Goal: a band gap of 1.5 eV ± 0.1 eV among 9 crystals that contain zinc. Candidates are calculated one by one (LDA (VWN), FLEUR). Each structure was first relaxed with PBEsol. Known mean atomic mass of each candidate:

| candidate | mean atomic mass (u) |
|---|---|
| Ca2ZnMoO6 (I4/m) | 34 |
| EuZnGe (Immm) | 97 |
| MgZn2O3 (P3m1) | 34 |
| Zn2HgS3 (P3m1) | 71 |
| Zn4Te2SeS (P-42m) | 78 |
| MgZnSe2 (P3m1) | 62 |
| ZnSnTe2 (I4/mcm) | 110 |
| ZnCd5Te6 (R3) | 116 |
| ZnCdTe2 (P-4m2) | 108 |

Earlier results for crystals that contain zinc show that those with a higher mean atomic mass mostly have a smaller band gap. This guides the choice.

1. For EuZnGe, tried first, the band gap comes out at 0.0 eV.
2. The result is too low. Ca2ZnMoO6, with the lower mean atomic mass of 34 u, follows and gives 2.2 eV.
3. Linear estimate from the last two results: mean atomic mass about 54 u. Closest remaining: MgZnSe2 at 62 u, result 1.5 eV.

The result meets 1.5 eV within the tolerance, and this crystal is the one looked for.